My aim in this section is to find the strain along [111] under uniaxial stress at which Al2CoRu (Heusler) attains a density of 7.322 g/cm³, to within 0.005 g/cm³. The calculations were done with PBEsol, using VASP. The available data are limited to the settings -2.4, -1.6, -0.8 and 0 %.

The first run, at 0 %, gives 7.227 g/cm³. The value so far is too low. Since stretching a crystal usually lowers its density, I move to -0.8 %, which gives 7.257 g/cm³. A linear estimate from the last two results places the target near -2.53 %. I therefore ran at -2.4 %, the closest setting available, which gives 7.321 g/cm³. With this result inside the tolerance, no further runs are needed. The search took three runs.